Finding the pressure that gives ZnInCuSb2 (Pmmm) the wanted lattice parameter b

We seek the pressure at which ZnInCuSb2 (Pmmm) attains a lattice parameter b of 3.863 Å to within 0.005 Å, determining it through PET-OMat-S calculations in UPET. Calculations are available only at 0, 1.5, 3 and 6 GPa, so the answer has to be drawn from these settings.

The opening run is made at 0 GPa and returns 3.895 Å.

The result so far was too high, and since pressure usually shortens the lattice parameters, the next run used 1.5 GPa, which gave 3.864 Å.

The result is therefore close enough to the target, and the search concluded after two runs.